# ZnSe (zinc blende): setting the band gap with the biaxial strain in the (110) plane

Using WC in GPAW 26.7.0, we look for the biaxial strain in the (110) plane that brings the band gap of ZnSe (zinc blende) to 0.843 eV, with a tolerance of 0.020 eV. The available settings are limited to 0, +1, +2 and +3 %.

The first calculation is done at 0 %. It comes out at 1.219 eV. The value from the first run, made at one end of the range of settings, is too high. The remaining candidates all lie on one side of it. Taking +2 % next, we get 0.980 eV. A linear estimate from the last two runs points to about +3.1 %. The nearest setting we can use is +3 %, and it gives 0.855 eV. This is close enough to the target, and no further runs are needed.